The question addressed is which strain along [11-20] under uniaxial stress brings the volume per atom of NbW3SeS7 (P3m1) to 18.525 Å³, within 0.010 Å³. Answers are obtained from rev-vdW-DF2 calculations carried out in Quantum ESPRESSO 7.5. Within this study, a crystal can be evaluated at -0.8, 0, +0.8 and +1.6 % only.

The first run, at 0 %, gives 18.610 Å³. So far the value is too high. It is known that stretching a crystal usually gives it more volume. The search therefore moves to -0.8 %, and the result is 18.523 Å³. This is within the tolerance around the target, and no further runs are needed. The search required two runs in total.